Runs with SevenNet-l3i5 in SevenNet determine at which share of Si replaced by Ge the density of Si2N2O (Cmc2_1) equals 3.20 g/cm³, within 0.08 g/cm³. The available runs cover 0, 25, 50, 75 and 100 % and no other settings.

Starting at 0 %, the calculation gives 2.73 g/cm³. The opening run at the extreme setting falls short of the target. This leaves settings on one side only, and 50 % comes next, with a result of 3.66 g/cm³. The last two runs, joined by a straight line, point to roughly 25 %. At 25 %, the nearest available setting, the result is 3.23 g/cm³. After three runs, the setting 25 % gives 3.23 g/cm³ and so meets the target.